Crystals that contain niobium screened for a given mean nearest-neighbour distance

Calculations with optB88-vdW in CP2K 2026.2 were run one candidate at a time to find which of 11 crystals that contain niobium had a mean nearest-neighbour distance of 2.69 Å, within 0.02 Å. The mean atomic mass of each candidate was already known and is listed below.

| candidate | mean atomic mass (u) |
|---|---|
| NbIr (P4/mmm) | 142.6 |
| TaNbN2 (Pmm2) | 75.5 |
| Ta2NbGe6 (C222) | 99.0 |
| TiNbMoN3 (Amm2) | 46.5 |
| NbAs (I4_1md) | 83.9 |
| Ta3Nb2Si3C2 (Imm2) | 83.7 |
| TaNb2C3 (Amm2) | 67.1 |
| Li2TaNbS6 (R3) | 48.0 |
| NbMoSe2S2 (Cm) | 68.5 |
| NbGaS4 (R-3m) | 48.5 |
| NbC (rock salt) | 52.5 |

The choice of the next candidate followed earlier results for crystals that contain niobium, in which a higher mean atomic mass was mostly accompanied by a larger mean nearest-neighbour distance.

The first candidate was TaNbN2, whose mean nearest-neighbour distance came out at 2.23 Å. The result was below the target, and we moved to a higher mean atomic mass with NbIr (142.6 u), which gave 2.82 Å. With the result too high, we chose Ta2NbGe6, whose mean atomic mass of 99.0 u was lower. Its calculation gave 2.70 Å. With this result close enough to 2.69 Å, the search among the crystals was complete.